**A search over the strain along [11-20] under uniaxial stress for the minimum direct gap of W2SeS3 (P3m1)**

The minimum direct gap of W2SeS3 (P3m1) depends on the strain along [11-20] under uniaxial stress, and the task is to find the setting at which it equals 1.411 eV within 0.010 eV. All calculations use PBE+D3(BJ) in VASP. For this question, the available settings are 0, +1, +2 and +3 %. Runs at any setting in between cannot be made.

The search begins at 0 %, where the result is 1.448 eV. The search began at one of the two extreme settings, and the value obtained there was too high. This leaves only the settings on a single side as options, and +2 % was run next. It gave 1.335 eV. By a linear estimate from the two most recent runs, the target lies at about +0.7 %. The calculation at the nearest available setting, +1 %, gives 1.391 eV. Between the neighbouring settings 0 % and +1 %, the result passes through the target of 1.411 eV, but neither setting itself lies within the tolerance. A straight line between their results suggests the target would be reached at about +0.6 %. The closest actual result is that of +1 %, namely 1.391 eV.